Calculations with HSE06@PBE in GPAW were made for one candidate after another, to find among 15 single layers one with an electron affinity of 4.923 eV within 0.070 eV. Before these calculations, all structures had been relaxed using PBEsol. The band gap of each candidate was known from earlier calculations and is listed in the table below.

```
candidate      band gap (eV)
HgBiSe2S                1.32
HfSn3Se6S2              0.94
ZrHf2SeS5               1.80
GeSnSe2                 1.47
In3Te2S                 2.49
Sb2SeS2                 1.41
GaIn2Te3                2.25
Zr3HfSe6S2              1.26
Bi4Sb2TeS8              1.21
In2Te5                  1.68
ZnI2                    2.87
MgCdICl3                4.42
Zr2SeS3                 1.65
W3MoO8                  2.07
Bi4Sb4Te4Se7S           1.42
```

Among single layers, a larger band gap had mostly gone with a smaller electron affinity in earlier results, and the candidates were chosen accordingly.

1. First, In3Te2S was calculated, giving 3.553 eV.
2. This was too low, so a crystal with a smaller band gap came next: HfSn3Se6S2, with 0.94 eV. It gave 5.627 eV.
3. A linear estimate from the last two results placed the target near a band gap of 1.47 eV. The closest remaining candidate was GeSnSe2, at 1.47 eV, which gave 3.101 eV.
4. Following a straight line through the two latest results, the target lay at a band gap of about 1.09 eV. Bi4Sb2TeS8, at 1.21 eV, was the nearest of those left and gave 4.902 eV.

This crystal was the one sought, and no further candidates were examined.